The task is to locate the pressure for which the lattice parameter c of Ti3Sn (P6_3/mmc) equals 4.633 Å, with a tolerance of 0.006 Å. All runs use PBEsol in GPAW. Calculations are available only at 0, 3, 6, 9 and 12 GPa, so the question can be answered only for these settings.

At 3 GPa, the initial calculation yields 4.666 Å.

Given that pressure usually shortens the lattice parameters, and that the present value is too high, the setting 6 GPa follows. Its result is 4.636 Å.

Since the target of 4.633 Å is met within the tolerance, the search stops here.